Matching a target minimum direct gap among crystals of space group Fd-3m

To identify which of 12 crystals of space group Fd-3m has a minimum direct gap of 5.16 eV within 0.10 eV, we calculate the candidates one at a time with HSE06@PBE in GPAW 26.7.0. The structures come from a prior relaxation with r2SCAN.

For every candidate, the mean atomic mass is already known and appears in the following table.

| candidate | mean atomic mass (u) |
|---|---|
| Si3N4 | 20.04 |
| GeO2 | 34.88 |
| SiO2 | 20.03 |
| CsGaO2 | 58.66 |
| Ge3N4 | 39.13 |
| LiTaO3 | 47.18 |
| Sn3N4 | 58.88 |
| NaTaO3 | 50.39 |
| Y2Ge2O7 | 39.55 |
| SnSe2 | 92.22 |
| KTaO3 | 53.61 |
| Zr3N4 | 47.10 |

The choice follows a trend from earlier results for crystals of space group Fd-3m: those with a higher mean atomic mass mostly show a smaller minimum direct gap. Starting with SiO2, we find a minimum direct gap of 7.22 eV. Since the result is too high, the next candidate has a higher mean atomic mass. For Y2Ge2O7 (39.55 u), we obtain 5.18 eV. This crystal meets the requirement, and no further candidates need checking.